The task is to find the strain along [001] under uniaxial stress at which NbW2MoSe8 (Pmm2) has a volume per atom of 20.019 Å³, to within 0.030 Å³. The volume per atom is calculated with PBE+D3(BJ) in VASP 6.6.1. Only the settings -3.6, -2.4, -1.2 and 0 % are available for the runs, so the answer has to be one of these.

The search begins with a run at -3.6 %, which gives 19.629 Å³. The value so far is too low. Since stretching a crystal usually gives it more volume, the next setting to try is -1.2 %, which gives 19.927 Å³. A linear estimate based on the last two runs gives about -0.5 %. Running at the nearest setting, 0 %, yields 20.078 Å³. No setting meets the target. The target of 20.019 Å³ falls between the results for -1.2 % and 0 %, two neighbouring settings, yet both miss it by more than the tolerance. The nearest result comes from 0 %, at 20.078 Å³, and a straight line between the two gives roughly -0.5 %.